The goal is to find, among 10 arsenic-doped crystals that contain phosphorus, a crystal with a gap between filled and empty levels of 1.100 eV. A deviation of 0.200 eV is accepted. The gap between filled and empty levels of each candidate is computed separately with PBE in VASP.

The table below gives the change in volume per atom of each candidate, taken from earlier calculations.

```
candidate    crystal structure                                                               defect  change in volume (%)
Al3In3Sb4P2               P3m1                                           As-doped, cell of 36 atoms                  0.61
LiPF6                      R-3   As-doped, +3% biaxial strain in the (0001) plane, cell of 32 atoms                  1.29
Li3PO4                  Pmn2_1                                           As-doped, cell of 32 atoms                  2.28
GaP                      I-4m2  As-doped, +2.4% biaxial strain in the (001) plane, cell of 32 atoms                  0.53
TlSbPF                     R3m                                           As-doped, cell of 28 atoms                 -0.72
SnP2O7                     P-1                                           As-doped, cell of 40 atoms                  2.61
AlP                   wurtzite                                           As-doped, cell of 36 atoms                  0.66
ScPO4                 I4_1/amd                                           As-doped, cell of 36 atoms                  1.98
CdSnSbP                    R3m                                           As-doped, cell of 28 atoms                  0.73
Al2SbP                    Ima2                                           As-doped, cell of 32 atoms                  0.77
```

Earlier results for arsenic-doped crystals that contain phosphorus show that those with a larger change in volume per atom mostly have a larger gap between filled and empty levels. This trend guides the choice of candidates. We start with As-doped TlSbPF. The calculation gives 0.637 eV. This is too low. A crystal with a larger change in volume per atom is next: As-doped GaP, with 0.53 %. It gives 1.146 eV. This crystal meets the requirement. The search ends after two runs.